Which of 11 crystals that contain germanium has a density of 2.166 g/cm³, within 0.200 g/cm³? Candidates are calculated one after another with PET-OMAD-S, run in UPET.

The mean atomic mass of each candidate is already known and is listed below.

```json
[
  {"candidate": "SiGe7 (Amm2)", "mean atomic mass (u)": 67},
  {"candidate": "HfTiGe2 (Amm2)", "mean atomic mass (u)": 93},
  {"candidate": "Ge2SnN4 (Imma)", "mean atomic mass (u)": 46},
  {"candidate": "TiPd3Si3Ge (Pm)", "mean atomic mass (u)": 66},
  {"candidate": "ScVSiGe (Pm)", "mean atomic mass (u)": 49},
  {"candidate": "PdSiGe (P4/nmm)", "mean atomic mass (u)": 69},
  {"candidate": "CdGeP2 (I-42d)", "mean atomic mass (u)": 62},
  {"candidate": "TaGeSnC (P3m1)", "mean atomic mass (u)": 96},
  {"candidate": "ScGeSbSe4 (I-4m2)", "mean atomic mass (u)": 79},
  {"candidate": "PdWGe (P4/nmm)", "mean atomic mass (u)": 121},
  {"candidate": "Mg8Si3Ge (Pm-3m)", "mean atomic mass (u)": 29}
]
```

Among crystals that contain germanium, a higher mean atomic mass has mostly gone with a higher density in earlier results. The choice is guided by this. The search starts with ScGeSbSe4, for which a density of 5.436 g/cm³ is obtained. The result is too high, so a crystal with a lower mean atomic mass is taken next: ScVSiGe, with 49 u. It gives 5.250 g/cm³. The value lies above the target. A lower mean atomic mass is therefore sought, and Mg8Si3Ge, at 29 u, gives 2.299 g/cm³. This crystal matches the target, so the search is stopped. Total: three runs.